Goal: a mean nearest-neighbour distance of 2.02 Å, within 0.03 Å, among 12 crystals that contain oxygen. Candidates are run singly with SevenNet-0 in SevenNet.

The candidates, with their known mean atomic mass:

```
candidate	structure	mean atomic mass (u)
Si6GeSnO16	C2/m	25.7
Sr3SeO2	P-3m1	62.3
CuO2	Fd-3m	31.8
ZnSiO3	Ibam	28.3
Zn2SiSnO6	R3	37.4
Cd3SeO2	P-3m1	74.7
LaYO3	P3m1	55.2
ZnGa4CdO8	C2/m	41.8
Mg3CdO4	Cm	31.2
ZrHf2SiO8	Pmmm	50.4
AlInCO	P3m1	42.5
BaSrTa2O6	Fm-3m	68.3
```

Earlier results for crystals that contain oxygen mostly pair a higher mean atomic mass with a larger mean nearest-neighbour distance. The next candidate is chosen on that basis.

1. ZnGa4CdO8 is calculated first and gives 1.96 Å.
2. The result is below target. Next is AlInCO, with a higher mean atomic mass of 42.5 u, giving 2.02 Å.

This is close enough to 2.02 Å. The crystal sought has been found after two runs.